I go through 11 crystals that contain tellurium one by one, calculating the minimum direct gap with r2SCAN in VASP 6.6.1, until one is within 0.060 eV of 1.095 eV. The mean atomic mass of each candidate, known before the search:

```
candidate,structure,mean atomic mass (u)
MgZn2Cd2Te5,R3m,102
Cd4HgTe5,I-4,129
Cd3TeSe2,Cmc2_1,104
YAgTe2,P-42_1m,113
InTlTe2,I4/mcm,144
MgCd2HgTe4,Cm,120
Mg4CdTe5,R3m,85
AlGaCdTe4,I-4,103
LaTeCl,P4/nmm,101
YTeCl,P6_3mc,84
GaBiTeS2,Imm2,94
```

For crystals that contain tellurium, earlier results suggest that the minimum direct gap is mostly smaller where the mean atomic mass is higher. I pick candidates on that basis.

I begin with YTeCl and get 2.536 eV. Since the value is too high, I pick Cd4HgTe5, whose mean atomic mass is higher at 129 u. Result: 0.802 eV. The linear estimate from the last two results is a mean atomic mass of roughly 121 u. The closest remaining candidate is MgCd2HgTe4, at 120 u. Result: 1.003 eV. A straight line through the last two results puts the target at a mean atomic mass of about 116 u. Of the candidates left, YAgTe2 is nearest (113 u), and it gives 1.141 eV. It matches 1.095 eV within the tolerance, so this is the crystal I wanted.